### Adjusting the biaxial strain in the (001) plane to reach a set volume per atom in Zr2WMoN4 (Cm)

The aim was to find the biaxial strain in the (001) plane for which Zr2WMoN4 (Cm) has a volume per atom of 11.07 Å³, to a tolerance of 0.02 Å³. Calculations were carried out with r2SCAN in VASP 6.6.1. Runs are available at -1, -0.5, 0, +0.5 and +1 % and at no other settings.

We began at 0 %, which yielded 11.15 Å³. It is known that stretching a crystal usually gives it more volume. With the current value too high, the search moved to -1 %, where the result was 11.00 Å³. From a linear estimate through the last two runs, the target should be reached at roughly -0.53 %. At -0.5 %, the closest accessible setting, the value was 11.07 Å³. The result is within the tolerance, and no further runs were needed. In total the search took three runs.

The runs set out above are listed again below, in the order in which they were completed.

| strain (%) | volume per atom (Å³) |
|---|---|
| 0 | 11.15 |
| -1 | 11.00 |
| -0.5 | 11.07 |